## Tuning the mean nearest-neighbour distance of TaMoSe2S2 (P-6m2) through the biaxial strain in the (0001) plane

To find out at which biaxial strain in the (0001) plane the mean nearest-neighbour distance of TaMoSe2S2 (P-6m2) equals 2.5192 Å to within 0.0010 Å, a series of rev-vdW-DF2 calculations was run in VASP. Only the settings -1.6, -0.8, 0, +0.8 and +1.6 % were available for the runs.

A first run was made at 0 % and gave 2.5072 Å. It is known that stretching a crystal usually moves its atoms apart. As the current value was too low, this pointed towards +0.8 %, and that run returned 2.5129 Å. The last two runs give a straight line that meets the target at roughly +1.68 %, and the run at the closest available setting, +1.6 %, gives 2.5188 Å. This value is sufficiently close to the target, and so no further runs were needed.